**Finding the strain along [001] under uniaxial stress that gives BaTe (rock salt) a chosen volume per atom**

At what strain along [001] under uniaxial stress does the volume per atom of BaTe (rock salt) reach 44.069 Å³, within 0.080 Å³? Calculations with PBE in VASP answer this. The available settings are -2.4, -1.2, 0, +1.2 and +2.4 %. No others can be computed.

Start at 0 %. This gives 44.529 Å³.

Current value: too high. Because stretching a crystal usually gives it more volume, we move to -1.2 %. Result: 44.124 Å³.

That is within the tolerance, so no further run is needed. Total: two runs.